# Choosing a crystal with a set density from a group of crystals of space group I4/mmm

The question was which of 15 crystals of space group I4/mmm would reach a density of 11.0 g/cm³, to within 0.3 g/cm³. To answer it, the density was calculated for one candidate after another with PET-MAD-S 1.6, using UPET. Before the search began, the mean atomic mass of each candidate was known. It is given below.

| candidate | mean atomic mass (u) |
|---|---|
| Hf3TiN4 | 79.9 |
| In5Te3S2 | 102.1 |
| Cd2SnF6 | 50.8 |
| K2AgF4 | 37.4 |
| HfAgGe | 119.7 |
| ScAl8Cu4 | 39.6 |
| NbAl3 | 43.5 |
| SrRh2Ge2 | 87.7 |
| Hf3Nb2C5 | 78.1 |
| Sn3Te2S | 107.2 |
| LiAl3 | 22.0 |
| ZnHg3Se2S2 | 111.2 |
| TiGe2 | 64.4 |
| Ge | 72.6 |
| Ag3Pt | 129.7 |

For crystals of space group I4/mmm, earlier results had shown that a higher mean atomic mass mostly went with a higher density. The next candidate was chosen with this in mind.

I started with ZnHg3Se2S2, which gave 8.6 g/cm³.

Since the result was below the target, I moved to a higher mean atomic mass and took Ag3Pt (129.7 u). This gave 12.9 g/cm³.

A linear estimate from the last two results placed the target at a mean atomic mass of about 121.5 u. The nearest candidate left was HfAgGe (119.7 u), which gave 11.1 g/cm³.

The result was within the tolerance, so this crystal was the one looked for.